The question here is which of 13 crystals of space group P-4m2 has a band gap of 1.43 eV, within 0.20 eV. The band gap is calculated with PBE0 in VASP 6.6.1, for one candidate at a time. All structures had first been relaxed with PBE, and the present calculations were carried out on these relaxed structures.

What is known in advance is the mean atomic mass of each candidate, set out below.

| candidate | mean atomic mass (u) |
|---|---|
| In2SbP | 96 |
| Hg2TeS | 140 |
| HgPbSe2 | 141 |
| MgZnTe2 | 86 |
| GaInSb2 | 107 |
| In2PN | 69 |
| Ti2NiPtSi2 | 68 |
| Ga2AsP | 61 |
| GaAlN2 | 31 |
| ZnSnAs2 | 83 |
| LuNbO4 | 55 |
| Rb3K3Ag2O2 | 62 |
| ZrTiO4 | 34 |

Earlier results for crystals of space group P-4m2 show that those with a higher mean atomic mass mostly have a smaller band gap. This guides the choice among the candidates.

The search starts with In2SbP, and the result is 0.85 eV. This is too low, so a crystal with a lower mean atomic mass comes next: ZnSnAs2, whose mean atomic mass is 83 u. It gives 0.97 eV. A linear estimate through the last two points gives a mean atomic mass of about 33 u for the target. The remaining candidate closest to this is ZrTiO4, with 34 u, and the calculation gives 4.58 eV. The last two results, read as a straight line, place the target at a mean atomic mass of about 77 u. This points to In2PN, the nearest of the remaining candidates at 69 u, which gives 0.64 eV. Joining the last two results by a straight line suggests a mean atomic mass of about 62 u for the target. Among the crystals not yet calculated, Rb3K3Ag2O2, with 62 u, lies nearest, and its result is 1.78 eV. Since the result exceeds the target, we turn to a higher mean atomic mass and take Ti2NiPtSi2, with 68 u, which gives 1.47 eV. With this value inside the tolerance, the crystal in question has been found.